At which pressure does the lattice parameter b of AlGaO3 (Cm) reach 3.0065 Å, within 0.0070 Å? Calculations with PBE in VASP are used to find out. Results can be obtained at 0, 5, 10 and 20 GPa, but not at intermediate settings.

The search begins at 10 GPa, which gives 2.9640 Å. The current result is too low, and pressure usually shortens the lattice parameters. This points to 0 GPa as the next setting. The run there gives 3.0114 Å. The search ends here, after two runs. The result is within the tolerance. By interpolation between the runs, the value of exactly 3.0065 Å falls at about 1.03 GPa.